Search over strain along [1-100] under uniaxial stress for Ba4Ta2O9 (P6_3/m). Goal: volume per atom 18.45 Å³ ± 0.01 Å³. Each run uses SevenNet-l3i5 in SevenNet. The available settings are limited to -2.4, -1.2, 0, +1.2 and +2.4 %.

The search begins at 0 %, with a result of 18.33 Å³. The result so far is too low, and stretching a crystal usually gives it more volume. This points to +2.4 %, which gives 18.45 Å³. The target is 18.45 Å³, and this result is within tolerance. The search ends after two runs.